Biaxial strain in the (10-10) plane and the mean nearest-neighbour distance of Ga2BAs3 (P3m1)

The question here is at which biaxial strain in the (10-10) plane the mean nearest-neighbour distance of Ga2BAs3 (P3m1) comes within 0.0010 Å of 2.2807 Å. I answered it with PET-MAD-S 1.6 calculations in UPET 0.3.1. Only the settings 0, +1.2, +2.4 and +3.6 % are open to calculation here.

At 0 %, the first run gives 2.2588 Å. So far the value is too low. Since stretching a crystal usually moves its atoms apart, I moved to +2.4 %, which gives 2.2736 Å.

The linear estimate from the last two runs is about +3.6 %. I used +3.6 %, the nearest setting available, and it gives 2.2807 Å. This is within the tolerance, so I ended the search here.